Among 8 crystals of space group F-43m, one with a minimum optical phonon frequency of 84.2 cm⁻¹ (tolerance 2.0 cm⁻¹) is sought. Each candidate is calculated separately, r2SCAN in GPAW. Already available for all candidates is the mean atomic mass:

\begin{tabular}{lr}
\hline
candidate & mean atomic mass (u) \\
\hline
Li2AlRu & 35 \\
Li2TlCd & 83 \\
Li2AgSn & 60 \\
Sc2CuSn & 68 \\
CuAgPdBi & 122 \\
Li2AuSn & 82 \\
LiCdAuSn & 109 \\
Li2CuSn & 49 \\
\hline
\end{tabular}

Earlier results for crystals of space group F-43m show that those with a higher mean atomic mass mostly have a lower minimum optical phonon frequency. This guides the choice of the next candidate.

1. Starting with Li2AgSn: 120.8 cm⁻¹.
2. Too high. Li2TlCd, whose mean atomic mass is 83 u, is higher in mean atomic mass and gives 106.5 cm⁻¹.
3. From the last two results on a straight line, the target lies at about 119 u in mean atomic mass. The run on CuAgPdBi (122 u) gives 82.1 cm⁻¹.
4. Drawing a straight line through the last two results gives about 119 u for the mean atomic mass. Of those left, LiCdAuSn (109 u) is nearest: 84.0 cm⁻¹.

The result is close enough to 84.2 cm⁻¹, and the search ends with this crystal.